### W4MoN5 (P-6m2): setting the density by adjusting the biaxial strain in the (11-20) plane

The question was at which biaxial strain in the (11-20) plane the density of W4MoN5 (P-6m2) reaches 14.724 g/cm³, to within 0.010 g/cm³. I've tried to answer it with r2SCAN calculations in VASP. The set-up only allows runs at -1.5, -1, -0.5 and 0 %, so I can't check any intermediate values.

At 0 %, the starting point, the result was 14.625 g/cm³.

So far the value had come out too low. As stretching a crystal usually lowers its density, the sensible next step was -0.5 %, and that run gave 14.723 g/cm³. That falls within the tolerance, so no further runs were needed.